**Search over biaxial strain in the (001) plane for a wanted mean nearest-neighbour distance of Sr3NbRu2O9 (Cmmm)**

Calculations with MACE-MPA-0 in MACE were used to find the biaxial strain in the (001) plane at which Sr3NbRu2O9 (Cmmm) has a mean nearest-neighbour distance of 2.144 Å, within 0.002 Å. Only -2, -1, 0, +1 and +2 % are available as settings for these runs.

The search was started at 0 %, where 2.156 Å was obtained. Because the result so far was too high and stretching a crystal usually moves its atoms apart, -1 % was chosen next. It gave 2.144 Å. The tolerance is met by this value, so the search was concluded.